Calculations with r2SCAN+D3(BJ), carried out in VASP 6.6.1, were used to determine the pressure at which the volume per atom of Al2Ga6Te3Se3S2 (Pm) equals 23.0 Å³ within 0.1 Å³. Calculations are available only at the following settings: 0, 1.5, 3, 4.5 and 6 GPa.

The first run, at 0 GPa, gives 26.0 Å³. As pressure lowers the volume per atom, and the value obtained so far was too high, the search continued with 1.5 GPa. The result was 24.8 Å³. Continuing in the same direction, the calculation at 3 GPa gives 24.0 Å³. A linear estimate from the last two results places the target near 4.9 GPa. The closest setting, 4.5 GPa, gives 23.3 Å³. The last step moved in the right direction but not far enough. The next run, at 6 GPa, gives 22.8 Å³. For this entry no available setting is accepted. The target, 23.0 Å³, falls between the results at 4.5 GPa and 6 GPa, two neighbouring settings, and neither is within the tolerance. The closest value, 22.8 Å³, comes from 6 GPa. On a straight line between the two results the target corresponds to about 5.4 GPa.